This section follows a search among 15 crystals of two elements for a transverse speed of sound of 2.40 km/s, within 0.07 km/s, in which the candidates are calculated one at a time with CHGNet 0.3.0 in the chgnet package.

What is known in advance is the mean atomic mass of each candidate, set out below.

| candidate | mean atomic mass (u) |
|---|---|
| MoC (rock salt) | 54 |
| NbP (I4_1md) | 62 |
| Au3Pt (Cu3Au type) | 196 |
| GaAs (rock salt) | 72 |
| HfN (rock salt) | 96 |
| GeSe (rock salt) | 76 |
| ZrN (rock salt) | 53 |
| Rb2Se (antifluorite) | 83 |
| ScAg (CsCl type) | 76 |
| NiF2 (rutile) | 32 |
| GeC (zinc blende) | 42 |
| NiSi (P4/mmm) | 43 |
| MgS (wurtzite) | 28 |
| TiO2 (rutile) | 27 |
| HgSe (zinc blende) | 140 |

Earlier results for crystals of two elements show that those with a higher mean atomic mass mostly have a lower transverse speed of sound. This guides the choice among the candidates.

The search starts with ZrN, and the result is 2.60 km/s. The value is above the target, and the next candidate is therefore NbP, whose mean atomic mass of 62 u is higher. Its result is 2.40 km/s. This is the crystal that was sought, and the search ends here.